The task is to locate the share of Si replaced by Ta at which SiGe (zinc blende) reaches a lattice parameter a of 5.6491 Å, with a tolerance of 0.0100 Å. Calculations were done with r2SCAN in VASP. Runs are available only at 0, 25, 75 and 100 %.

Starting at 75 % yields 5.7790 Å. Since the value is too high and the direction is not yet known, a second run was made at 100 %. It gives 5.8132 Å. The value moved away from the target. At 25 %, on the other side, it is 5.6555 Å. Since this is within tolerance, the search ends after three runs.

For reference, the runs are tabulated here in the sequence in which they were carried out.

```
share replaced (%)   a (Å)
75                  5.7790
100                 5.8132
25                  5.6555
```